### Search over biaxial strain in the (110) plane for a target mean nearest-neighbour distance in Ba2TiSnO6 (P4/mmm)

Goal: find the biaxial strain in the (110) plane at which the mean nearest-neighbour distance of Ba2TiSnO6 (P4/mmm) reaches 2.147 Å, within 0.001 Å. We run PET-MAD-S 1.6+D3(BJ) calculations in UPET. The setup allows runs at -2.25, -1.5, -0.75 and 0 % and at no other settings.

Starting point 0 %. Result: 2.163 Å. So far the value is too high, and stretching a crystal usually moves its atoms apart. This points to -0.75 % as the next setting. It gives 2.155 Å. A straight line through the last two runs reaches the target at about -1.50 %. The nearest available setting is -1.5 %, and it gives 2.147 Å. This meets the target of 2.147 Å, so no further runs are needed.